**The density of states near the Fermi level of Ta (bcc) as a function of the share of Ta replaced by Ag**

The question is this. At which share of Ta replaced by Ag does the density of states near the Fermi level of Ta (bcc) reach 1.06 states/eV per atom, within 0.05 states/eV per atom? Calculations with r2SCAN in VASP will answer it. Calculations are available only at the following settings: 0, 12.5, 75 and 100 %.

At 75 %, the starting point, the value is 0.55 states/eV per atom. The value is too low, but one run gives no direction. A further run at 100 % is needed. It yields 0.29 states/eV per atom. The last two runs define a straight line. It meets the target at roughly 26 %. The closest setting available is 12.5 %, with a result of 1.05 states/eV per atom. That value falls within the tolerance, and the search stops here.